I look for a density of 13.9 g/cm³, within 0.1 g/cm³, among 10 crystals that contain nickel. Each candidate is calculated separately with PBEsol in the unnamed code. Known mean atomic mass for all candidates:

```
candidate           mean atomic mass (u)
Al3Ni2Ru (P4/mmm)                     50
Co3Ni3Sn2 (Pmm2)                      74
Ni2Pt4IrRuSi8 (Cm)                    88
AlNi2Cu (P4/mmm)                      52
NiPt2RuSi4 (Pm)                       83
CoNiCu4Ag2 (Pm)                       73
Ni2BC (Amm2)                          35
Nb2VNi (Ama2)                         74
Co2NiCuSn4 (C2/m)                     89
Ni2W (Cmcm)                          100
```

Previous results for crystals that contain nickel link mean atomic mass and density. Those with a higher mean atomic mass mostly have a higher density, and I choose on that basis.

Co2NiCuSn4 comes first. It gives 8.8 g/cm³. That is below the target. Next is Ni2W, with a higher mean atomic mass of 100 u. Result: 13.9 g/cm³. Done: Ni2W, with 13.9 g/cm³.